# Tuning the density of Sc2Ge2Te5 (P-3m1) by strain along [1-100] under uniaxial stress

Target: a density of 5.667 g/cm³ for Sc2Ge2Te5 (P-3m1), within 0.009 g/cm³. Setting varied: strain along [1-100] under uniaxial stress. Method: rev-vdW-DF2 in Quantum ESPRESSO. Only the settings -4.5, -3, -1.5 and 0 % can be used here, so any value in between has to be judged from these runs.

The first run, at 0 %, gives 5.645 g/cm³.
The current value is too low, and stretching a crystal usually lowers its density. This points to -3 % as the next setting. The run gives 5.735 g/cm³.
The runs at -3 % and 0 % fall on either side of the target. The next run, at -1.5 % between them, yields 5.692 g/cm³.
Neither -1.5 % nor 0 % gives a result within the tolerance, although the target of 5.667 g/cm³ falls between them and no setting lies in between. The nearer one is 0 %, with 5.645 g/cm³. Linear interpolation suggests the target would be reached at about -0.7 %.